Biaxial strain in the (0001) plane needed for a given elastic constant C11 of GaN (wurtzite)

This search looks for the biaxial strain in the (0001) plane at which GaN (wurtzite) has an elastic constant C11 of 394.62 GPa, within 2.00 GPa. Each run uses PBEsol in Quantum ESPRESSO. Runs are available only at -3, -2, -1 and 0 %.

Run one is at 0 % and gives 345.26 GPa.

The starting setting was the most extreme one available. Its value fell short of the target. Settings on the far side do not exist, so the search moved the other way. With -1 %, the value is 362.06 GPa.

A straight line through the last two runs reaches the target at about -2.9 %. The nearest available setting is -3 %. It gives 393.31 GPa.

The target of 394.62 GPa is reached within the tolerance. The search ends here after three runs.